The goal is to find, among 9 crystals of space group P4/mmm that contain tin, one with a shear modulus of 32 GPa ± 3 GPa. Each candidate is calculated with PBEsol in VASP.

Known values of formation energy from earlier calculations are collected here for all candidates.

```
candidate   formation energy (eV/atom)
Ni4CuAgSn2                      -0.137
Sr2TiSnO6                       -2.786
Sr2ZrSnO6                       -2.855
Mg4GeSn                         -0.231
InCuSn2                          0.190
Sr2HfSnO6                       -2.900
SnPbSe2                         -0.488
Ca2ZrSnO6                       -2.731
Rb2Sn2O5                        -1.551
```

Previous results for crystals of space group P4/mmm that contain tin show formation energy and shear modulus moving in opposite directions in most cases, with a higher formation energy usually paired with a lower shear modulus. This guides the selection. We start with Sr2TiSnO6. Its shear modulus comes out as 102 GPa. The result is above the target. We move to a higher formation energy and try Mg4GeSn (-0.231 eV/atom), which gives 33 GPa. This crystal matches the target of 32 GPa, and the search ends after two runs.